**Which share of Te replaced by Se gives Cd4HgTe5 (Imm2) the wanted mean nearest-neighbour distance**

At which share of Te replaced by Se does the mean nearest-neighbour distance of Cd4HgTe5 (Imm2) reach 2.7407 Å, within 0.0200 Å? We answer this with Stillinger-Weber calculations in LAMMPS 22 Jul 2025. The calculations can be run at 0, 40, 60, 80 and 100 % and at no other settings.

The search begins at 60 %, with a result of 2.6630 Å. The value is too low. With a single point the direction is unclear, so we try 40 %, which gives 2.6843 Å. Still short of the target, so we continue in the same direction to 0 % and get 2.8020 Å. Between 0 % and 40 % there is no further setting, and the target 2.7407 Å lies between their results. Neither is within the tolerance. The closest result is 2.6843 Å, from 40 %. Interpolating linearly, the target would be met at about 21 %.

For reference, the runs described above are listed here in order of execution.

\begin{tabular}{lr}
\hline
share replaced (\%) & mean nearest-neighbour distance (Å) \\
\hline
60 & 2.6630 \\
40 & 2.6843 \\
0 & 2.8020 \\
\hline
\end{tabular}